Finding the shear strain between [1-100] and [11-20] at which GaN (wurtzite) reaches a target band gap

Target: a band gap of 2.039 eV for GaN (wurtzite), with a tolerance of 0.010 eV. We vary the shear strain between [1-100] and [11-20] and calculate each case with LDA in SIESTA 5.4.2. The settings we can actually compute are 0, +2.25, +4.5 and +6.75 %, and no others.

At 0 % the result is 2.198 eV. The first run used an end of the available range and gave a value above the target. Only settings on one side remain, so +2.25 % is run next. It gives 2.125 eV.

The linear estimate from the last two runs is about +4.9 %. The nearest setting we can use is +4.5 %: 2.042 eV. The result matches 2.039 eV within the tolerance, which ends the search after three runs.